This search looked for an electron affinity of 5.80 eV, within 0.20 eV, among 9 sheets that contain oxygen. The electron affinity was computed candidate by candidate with optB88-vdW in SIESTA.

The band gap of each candidate was known from earlier calculations and is listed below.

| candidate | form | band gap (eV) |
|---|---|---|
| SnO2 | 2 layers | 1.88 |
| SnO | 3 layers | 1.78 |
| MoO3 | single layer | 1.49 |
| Tl2O | single layer | 1.12 |
| ZrHfO4 | single layer | 4.35 |
| CaCdH4O4 | single layer | 3.09 |
| CaZnH4O4 | single layer | 3.35 |
| CaHgH4O4 | single layer | 2.15 |
| CaMgH4O4 | single layer | 3.96 |

The choice of candidates followed a trend seen in earlier results for sheets that contain oxygen: where the band gap was larger, the electron affinity was mostly smaller.

The first candidate was MoO3, with a calculated electron affinity of 7.04 eV.

Above target, so the search moved to a larger band gap: CaHgH4O4 (2.15 eV) gave 2.54 eV.

From the last two points, a straight line gave about 1.67 eV for the band gap at the target. SnO, with 1.78 eV, was nearest among those left and gave 3.22 eV.

Search outcome: no match after three runs. Expected band gap of the wanted crystal, from the data and the search rule: 1.49 eV to 1.78 eV. Untried candidates in that range: none. Closest result: MoO3, 7.04 eV.